A search over crystals of four elements for a set band gap

Which crystal has a band gap of 1.3 eV, within 0.1 eV? There are 8 crystals of four elements to choose from. We calculate the band gap for one at a time, with PBEsol in Quantum ESPRESSO.

From earlier calculations, each candidate has a known formation energy. The table gives them.

```
candidate           formation energy (eV/atom)
TiCrAlC (P3m1)                         -0.4976
ScAlSiO (R-3m)                         -1.4523
MgTaVO6 (Cm)                           -2.6691
RbLaMg4As4 (P2/m)                      -0.8045
Ag6AsPO8 (P23)                         -0.8129
NiPd3Pt2Si3 (Amm2)                     -0.7104
NaIBr2O2 (Cmcm)                        -0.7442
Cs2ScAuCl6 (P-3m1)                     -1.7332
```

Earlier results for crystals of four elements show that those with a higher formation energy mostly have a smaller band gap. We use this to choose the next candidate. First we calculate MgTaVO6. This gives 2.4 eV. We are too high. A crystal with a higher formation energy should help. Cs2ScAuCl6 has -1.7332 eV/atom and gives 2.1 eV. The result lies above the target. So we turn to ScAlSiO, which has a higher formation energy of -1.4523 eV/atom. Its value is 0.0 eV. After three runs, the search ends without a match for 1.3 eV. The formation energy we need lies between -1.7332 eV/atom and -1.4523 eV/atom. This follows from the results and the rule that guided the search. No untried candidate lies in that window. The closest value we found was 2.1 eV, for Cs2ScAuCl6.